Question: at which pressure does the lattice parameter a of ZnCdO2 (I4_1/amd) reach 4.553 Å, within 0.005 Å? Calculations with r2SCAN in VASP 6.6.1 are used to answer it. Only the following settings can be checked: 0, 2.5, 5 and 10 GPa.

First, at 0 GPa: 4.580 Å. At this stage the value is too high. Given that pressure usually shortens the lattice parameters, 2.5 GPa is the setting to try. It returns 4.553 Å. That is within tolerance of the target, so the search stops here.